Finding the biaxial strain in the (11-20) plane at which Zr3PtS8 (R-3m) reaches a wanted band gap

The task is to find the biaxial strain in the (11-20) plane that brings the band gap of Zr3PtS8 (R-3m) to 0.54 eV within 0.01 eV. I use r2SCAN in VASP for each run. I did not relax the structures again, as this had been done beforehand with PBE. For the calculations, I am limited to -3, -2, -1 and 0 %.

The first run, at 0 %, gives 0.67 eV.

Starting from the extreme setting gave a value that is too high, so I move inward to −2 %. The result is 0.54 eV.

This is within the tolerance, so the search ends here after two runs.